### Locating the pressure that yields a desired band gap for ZrPtGe (half-Heusler)

At which pressure does the band gap of ZrPtGe (half-Heusler) reach 1.294 eV, within 0.006 eV? We answer this with LDA calculations in GPAW. No setting other than 0, 3, 6 and 12 GPa can be sampled.

We start at 0 GPa and obtain 1.263 eV. The opening run at the edge of the range produced a value that is too low. With one side excluded, the search continues at 3 GPa, which yields 1.293 eV. This lies within the tolerance, and the search ends after two runs.